We want the shear strain between [110] and [001] at which BaSrNb2O6 (P4/mmm) has a mean nearest-neighbour distance of 2.183 Å, within 0.001 Å. To find it, runs are made with PBEsol in VASP. Only the settings 0, +2.25, +4.5 and +6.75 % are available for calculation.

The search starts at +4.5 %. The result there is 2.177 Å.

The value is too low. A single run cannot tell us in which direction to move, so we try +2.25 % next, which gives 2.183 Å. The result falls within the tolerance, so no further runs are needed. In all, two runs were made.